Target: a volume per atom of 18.156 Å³ for LaRu3As2 (P6/mmm), within 0.040 Å³. The biaxial strain in the (0001) plane is varied, and each run is calculated with MACE-MPA-0 in MACE. Only the settings -1.6, -0.8, 0, +0.8 and +1.6 % are accessible to the calculations.

At 0 %, the first run yields 17.766 Å³.

The result so far is too low. The search continues on the side indicated by the fact that stretching a crystal usually gives it more volume, with +1.6 % giving 18.163 Å³.

This is within tolerance of the target, 18.156 Å³, and the search ends after two runs.